Calculations (r2SCAN, VASP 6.6.1) are used to find at which biaxial strain in the (001) plane the band gap of Si3GeO8 (Immm) equals 4.798 eV, to within 0.030 eV. Relaxation of the structures had been done with PBEsol in advance. The available settings are limited to -1.5, -0.75, 0, +0.75 and +1.5 %.

Run 1, at -1.5 %: 4.958 eV.

The first run was made at an end of the available range and gave a value that was too high, so only settings on one side remain. 0 % was run next and gave 4.651 eV.

A straight line through the last two runs reaches the target at about -0.72 %. The nearest available setting, -0.75 %, gives 4.807 eV.

This is within the tolerance, and the search ends.